The pressure required for a chosen density in La3Si2 (P4/mbm)

Target: a density of 6.26 g/cm³ for La3Si2 (P4/mbm), give or take 0.02 g/cm³. The setting to find is the pressure. Calculations are done with LDA in VASP. The available settings are 0, 1, 2, 3 and 4 GPa. There are no runs at any other setting.

Starting point: 0 GPa, which gives 6.00 g/cm³. The value so far is too low. Since pressure raises the density, the next setting to try is 1 GPa, on the side that this points to. It gives 6.09 g/cm³. A linear estimate from the last two runs gives about 2.9 GPa. The closest available setting is 3 GPa, and it gives 6.26 g/cm³. So 3 GPa is the answer, with 6.26 g/cm³. We needed three runs.